For Si2GeN4 (P2_1/m), the biaxial strain in the (001) plane is sought at which the mean nearest-neighbour distance equals 1.7632 Å within 0.0007 Å. The search uses PBE as implemented in VASP. Runs may be carried out at -1.6, -0.8, 0, +0.8 and +1.6 %, and at no other settings.

Run one is made at 0 % and gives 1.7569 Å. It is known that stretching a crystal usually moves its atoms apart. With the present value too low, the search therefore moves to +0.8 %, which returns 1.7601 Å. A straight line through the last two runs reaches the target at about +1.58 %. The nearest available setting is +1.6 %, which gives 1.7632 Å. The result is within tolerance, which concludes the search.

The table below gives each of the runs described above, in the order in which they were completed.

| strain (%) | mean nearest-neighbour distance (Å) |
|---|---|
| 0 | 1.7569 |
| 0.8 | 1.7601 |
| 1.6 | 1.7632 |